At what share of In replaced by Al does In4SbAsP2 (Pmm2) reach a Young's modulus of 81.27 GPa, to within 2.00 GPa? Calculations with PET-MAD-S 1.6+D3(BJ) in UPET can settle this. Only the following settings are available for the runs: 0, 25, 50, 75 and 100 %.

The run at 75 % is the starting point, and it yields 88.69 GPa. Too high, but a single run doesn't show the trend. A second run at 100 % gives 98.61 GPa. Drawing a straight line through the last two points puts the target near 56 %. The closest setting I can use is 50 %, and it gives 81.37 GPa. The result is within the tolerance around the target, which ends the search after three runs.